Our question: at what biaxial strain in the (001) plane does the mean nearest-neighbour distance of CaMgAl8Co2 (Cmmm) reach 2.542 Å, within 0.001 Å? We answer it with PBE calculations in VASP. The answer must come from the settings we can actually run. Those are -1, 0, +1 and +2 %, and only those.

We begin with a run at 0 %. It returns 2.524 Å. Physics tells us that stretching a crystal usually moves its atoms apart. The value is too low, so we step to +2 %. The result is 2.542 Å. That meets the tolerance. No further runs are needed.